# Locating the biaxial strain in the (001) plane that yields a desired in-plane stress for WMoSi2Ge2 (Cm)

This section locates the biaxial strain in the (001) plane at which the calculated in-plane stress of WMoSi2Ge2 (Cm) equals 4.44 GPa, within 0.90 GPa. All runs use PET-OMat-S in UPET 0.3.1. Calculations are available only at -2, -1, +1 and +2 %.

Starting from −2 %, the calculation gives −10.43 GPa.

The value obtained so far is too low. It is known that more stretching needs more tensile stress, so the search moves to +1 % and obtains 4.26 GPa.

This value falls inside the tolerance, which concludes the search.